### Which share of Te replaced by Se gives Te (P3_121) the wanted density

At what share of Te replaced by Se does the density of Te (P3_121) come to 5.8 g/cm³ within 0.1 g/cm³? I determined this with PBEsol calculations in GPAW 26.7.0. The available runs cover 0, 16.7, 66.7, 83.3 and 100 % and nothing in between.

At 100 % the result is 5.5 g/cm³.

My first run used a setting at one end of the available range, and the value came out too low. That left only the settings on one side. I ran 83.3 % next, and it gave 5.8 g/cm³.

That is close enough, so no further runs were needed.